Finding the pressure that gives LaN (rock salt) the wanted volume per atom

The question is simple to state: what pressure gives LaN (rock salt) a volume per atom of 17.40 Å³, to within 0.05 Å³? Calculations with PBEsol in Quantum ESPRESSO provide the answer. I can only run the calculation at the following settings: 0, 3, 6 and 9 GPa.

At 0 GPa the calculation gives 18.11 Å³. My result is too high at this point. Since pressure lowers the volume per atom, the next setting should be 3 GPa. It gives 17.73 Å³. The linear estimate from the last two runs puts the target at about 5.6 GPa. The nearest setting I can use is 6 GPa, and there I get 17.37 Å³. With this I have reached 17.40 Å³ within the tolerance, after three runs in all.